We search 10 crystals of space group P-1 for one with a band gap of 1.84 eV, within 0.07 eV. One candidate at a time is calculated with PBEsol in VASP 6.6.1. Each candidate's mean nearest-neighbour distance is known from earlier calculations. The values are:

```
candidate	mean nearest-neighbour distance (Å)
KHg	3.241
Cr2WMoSi8	2.520
Zr2HfTiO8	2.010
AgAuPt3	2.750
ZnSn3O4	2.087
Hf2NbVN4	2.113
PdPtAs4	2.422
MgAl4	2.844
La3CI5	2.771
V2GaInO8	1.820
```

To decide which candidate to try, we use what is known about crystals of space group P-1. Earlier results show that those with a larger mean nearest-neighbour distance mostly have a smaller band gap.

The first calculation is for Hf2NbVN4 and gives 0.00 eV. Too low. Following the rule of thumb, we pick V2GaInO8, with a smaller mean nearest-neighbour distance of 1.820 Å. The result is 1.85 eV. V2GaInO8 meets the target with 1.85 eV. The search took two runs.